## Finding a crystal with a given transverse speed of sound among crystals of space group P-3m1

We seek a crystal among 11 crystals of space group P-3m1 with a transverse speed of sound of 3.317 km/s, within 0.070 km/s. The transverse speed of sound is computed for one candidate at a time. The calculations use PET-OMAD-S in UPET. The table below lists the known mean atomic mass of each candidate.

```
candidate  mean atomic mass (u)
Y3ZnAg2                      91
Al3Co2Rh                     50
HfW2N3                       98
Hf2MoN3                      82
SrZn2N2                      49
Al3Pt2                       94
Sc3AuRh2                     90
Hf2TiC3                      73
Hf2VN3                       75
Mg3Bi2                       98
Y3Zn2Ag                      84
```

Among crystals of space group P-3m1, a higher mean atomic mass mostly goes with a lower transverse speed of sound. Earlier results show this. We use it to pick the next candidate.

The first calculation is for Al3Pt2. It yields 2.791 km/s.

The value falls short of the target. We pick a lower mean atomic mass. Hf2MoN3 has 82 u and yields 2.685 km/s.

Hf2MoN3 did not behave as expected. Its value moved away from the target. The mean atomic mass alone does not decide the result. We continue. To raise the result, the next crystal has a lower mean atomic mass: Hf2TiC3, at 73 u. Its calculation gives 3.973 km/s.

A linear estimate asks for a mean atomic mass of about 78 u. Of the remaining crystals, Hf2VN3 is nearest, with 75 u. This gives 3.291 km/s.

That is the crystal we wanted. The search took four runs.